### Which biaxial strain in the (001) plane gives NbSi2 (Cmcm) the right mean nearest-neighbour distance

The question here is at which biaxial strain in the (001) plane the mean nearest-neighbour distance of NbSi2 (Cmcm) reaches 2.5069 Å, within 0.0009 Å. We'll answer it with PBEsol calculations in the unnamed code. The runs are limited to -1.2, 0, +1.2 and +2.4 %, with nothing in between.

First try: 0 %, which gives 2.5117 Å. So far the result is too high. The physics helps here: stretching a crystal usually moves its atoms apart. Following that, we pick −1.2 %, which comes out at 2.5071 Å. At −1.2 % the result is 2.5071 Å, within range of 2.5069 Å. We're done after two runs.